The aim is to find the biaxial strain in the (001) plane at which Ir2Si2Ge (I4/mmm) has a volume per atom of 15.94 Å³, to within 0.02 Å³. Each trial setting is calculated with PBEsol using the unnamed plane-wave code. Runs are available at 0, +0.75, +1.5 and +2.25 % and at no other settings.

The first run, at +2.25 %, gives 16.20 Å³. The value obtained so far is too high. Since stretching a crystal usually gives it more volume, the next run uses +0.75 %, which gives 15.94 Å³. With this result inside the tolerance, we stop after two runs.